The aim is to identify, among 12 crystals of four elements, a crystal whose density is 5.29 g/cm³ to within 0.10 g/cm³. Candidates are calculated one after another with PBE using VASP. Listed below is the mean atomic mass of each candidate, which is known beforehand.

| candidate | structure | mean atomic mass (u) |
|---|---|---|
| GaInSeS4 | P4/mmm | 56.0 |
| ZnBe2Te2Se | Cmmm | 69.6 |
| RbLiAlH4 | F-43m | 17.6 |
| Cs2AgBiBr6 | Fm-3m | 106.2 |
| ScIn3SbP | P-6m2 | 90.4 |
| SnAs2H4N2 | C2/m | 33.4 |
| CsLiGe2S4 | P4/mmm | 51.7 |
| AlIn2Sb2As | Cmmm | 95.8 |
| ZnCd2Se2S | P4/mmm | 80.0 |
| KPd2Se2I | P-3m1 | 89.5 |
| ZnGaSiH | P3m1 | 41.0 |
| ZrAl3B3N | R3m | 27.3 |

The search draws on a tendency seen in earlier results for crystals of four elements, where those with a higher mean atomic mass mostly also have a higher density.

The search starts with AlIn2Sb2As, which gives 5.49 g/cm³.

To bring the result down, a crystal with a lower mean atomic mass is chosen, namely ScIn3SbP at 90.4 u, and it yields 5.79 g/cm³.

Against the guiding tendency, the value for ScIn3SbP is further from the target. The search continues, taking this into account, since the mean atomic mass is not decisive on its own. To bring the result down, a crystal with a lower mean atomic mass is chosen, namely ZnCd2Se2S at 80.0 u, and it yields 5.29 g/cm³.

As the result falls within the tolerance, this crystal is the one the search was for.